A crystal with a target effective hole mass among crystals of three elements

I searched 12 crystals of three elements for an effective hole mass of 0.41 mₑ, with a tolerance of 0.07 mₑ, calculating one candidate at a time with PBE in GPAW. For the structures I used PBEsol relaxations done in advance, with a different method from the one used here.

I collected the band gap of the candidates from earlier calculations in this table:

| candidate | band gap (eV) |
|---|---|
| Al5GaN6 (P3m1) | 3.6 |
| SrIn2P2 (P6_3/mmc) | 0.4 |
| NaAgCl2 (P4/mmm) | 1.3 |
| Zr3TiS8 (Pmm2) | 0.8 |
| Ge3CO8 (C2) | 3.5 |
| ZnPbS2 (P-4m2) | 0.6 |
| LiVO3 (R-3) | 2.6 |
| Hf3SnO8 (Immm) | 2.6 |
| ZnHgS2 (Pmn2_1) | 0.6 |
| Cu8SO3 (P-42m) | 0.7 |
| MgZn2Se3 (Imm2) | 1.7 |
| ZnSiP2 (I-42d) | 1.3 |

Earlier results for crystals of three elements suggest that the effective hole mass is mostly larger when the band gap is larger. That guided my choice. I began with LiVO3. Its effective hole mass comes out at 1.88 mₑ. With the value too high, the next candidate is Cu8SO3, with a smaller band gap (0.7 eV). It yields 0.35 mₑ. Cu8SO3 comes out at 0.35 mₑ, on target. In total I needed two runs.